**The isotropic strain required for a chosen pressure in Ir (fcc)**

We wish to determine the isotropic strain for which Ir (fcc) has a pressure of -5.6 GPa, allowing a tolerance of 2.0 GPa. Each trial is a calculation with LDA, carried out in the unnamed code. Only the settings -3, -2.5, -2, -1.5, -1, -0.5, +0.5, +1, +1.5, +2, +2.5 and +3 % may be used for runs. Intermediate values are not accessible.

The first run, at +1.5 %, gives -16.1 GPa.

Because compressing the lattice raises the pressure, a result that is too low tells us on which side of the current setting to look. The next run uses -0.5 % and yields 6.3 GPa.

Drawing a straight line through the two most recent points, we expect the target at roughly +0.56 %. The closest setting we can use is +0.5 %. It gives -5.8 GPa.

This value is close enough to -5.6 GPa, and the search is complete after three runs.